**Finding the pressure that gives Sr4CdHgGe2 (R-3m) the wanted lattice parameter a**

The question is simple to state: what pressure gives Sr4CdHgGe2 (R-3m) a lattice parameter a of 5.417 Å, to within 0.008 Å? Calculations with PBEsol in VASP provide the answer. The settings at which I am able to carry out runs are 0, 1, 2 and 4 GPa.

My first run is at 4 GPa. The result is 5.299 Å.

My result is too low at this point. Since pressure usually shortens the lattice parameters, the next setting should be 1 GPa. It gives 5.415 Å. This is within the tolerance, so the search ends here.